### Al4NiPt2Ru (Cmmm): setting the density of states near the Fermi level by biaxial strain in the (010) plane

The task is to find the biaxial strain in the (010) plane at which the density of states near the Fermi level of Al4NiPt2Ru (Cmmm) reaches 0.39 states/eV per atom, within 0.01 states/eV per atom. We answer this with PBEsol calculations in GPAW. The available settings are -2, -1, 0, +1 and +2 %. Nothing in between can be computed.

At 0 %, our first calculation gives 0.34 states/eV per atom. We are below the target and do not yet know which way to go, so we also run at −1 %. That gives 0.30 states/eV per atom.

A linear estimate from the last two runs points to about +1.2 %. We take +1 %, the closest available setting, and get 0.39 states/eV per atom. That is close enough to 0.39 states/eV per atom, and the search ends after three runs.